Among 10 crystals of two elements, the aim is an elastic constant C12 of 171 GPa within 5 GPa. Candidates are calculated one after another with AM05 in SIESTA. For each candidate, earlier calculations provide the mean nearest-neighbour distance:

| candidate | structure | mean nearest-neighbour distance (Å) |
|---|---|---|
| MoC | rock salt | 2.17 |
| AlSb | wurtzite | 2.68 |
| NaAu2 | P6/mmm | 2.79 |
| Au2Se | Pn-3m | 2.43 |
| As2O3 | P-3m1 | 2.16 |
| SrCd | CsCl type | 3.45 |
| LiTl | Fd-3m | 3.06 |
| AlRh | CsCl type | 2.58 |
| Si3Sn | P-4m2 | 2.44 |
| PbSe | rock salt | 3.08 |

Since earlier results for crystals of two elements show a lower elastic constant C12 mostly where the mean nearest-neighbour distance is larger, the candidates are chosen with this in mind.

A first calculation, for NaAu2, yields an elastic constant C12 of 85 GPa.

The next candidate, MoC, has a smaller mean nearest-neighbour distance (2.17 Å), as the last result was too low. It gives 172 GPa.

That is close enough to 171 GPa, so the search stops after two runs.